To determine at which pressure the lattice thermal conductivity at 300 K of HfNiSn (half-Heusler) comes to 24.05 W/(m K) (within 0.40 W/(m K)), we performed a series of PBEsol calculations with VASP. Runs can be carried out only at 0, 4, 8 and 12 GPa, with no intermediate settings.

At 0 GPa, the initial run returns 18.73 W/(m K). With the first run placed at one end of the range of settings and its result too low, all remaining candidates lie on a single side. Among them, 4 GPa comes next, and it gives 21.45 W/(m K).

The linear estimate based on the last two runs is about 7.8 GPa, and the closest setting that can be used, 8 GPa, gives 24.11 W/(m K). This value is within the tolerance, so the search ends after three runs.